Calculations with r2SCAN in the unnamed plane-wave code, carried out for one candidate at a time, are used to find which of 11 cadmium-doped crystals has a substitution energy of 1.4 eV within 0.2 eV.

Earlier calculations give the change in volume per atom of each candidate, as listed in the following table.

```
candidate	crystal structure	defect	change in volume (%)
NbN	NiAs type	Cd-doped, cell of 36 atoms	1.0
SiC	zinc blende	Cd-doped, cell of 54 atoms	1.9
AlRu	CsCl type	Cd-doped, cell of 32 atoms	1.5
GaInSb2	R3m	Cd-doped, cell of 32 atoms	-0.4
Al2Ru	I4/mmm	Cd-doped, cell of 48 atoms	1.0
AlNi	CsCl type	Cd-doped, cell of 32 atoms	3.1
GaIn2AsP2	Cm	Cd-doped, cell of 36 atoms	-0.2
InAgS2	I-42d	Cd-doped, cell of 32 atoms	-0.3
CoSi2	fluorite	Cd-doped, cell of 48 atoms	2.8
GaAlAs2	P3m1	Cd-doped, cell of 48 atoms	0.8
WSi2	I4/mmm	Cd-doped, cell of 48 atoms	1.4
```

For cadmium-doped crystals, previous results show a higher substitution energy in most cases where the change in volume per atom is larger. This relation directs the search. Calculated first, Cd-doped Al2Ru has a substitution energy of 2.2 eV. Since the result is too high, Cd-doped GaIn2AsP2 is chosen next for its smaller change in volume per atom (-0.2 %). Its calculation yields 1.1 eV. Since the result is too low, Cd-doped GaAlAs2 is chosen next for its larger change in volume per atom (0.8 %). Its calculation yields 1.3 eV. This crystal thus meets the target of 1.4 eV within the tolerance and ends the search after three runs.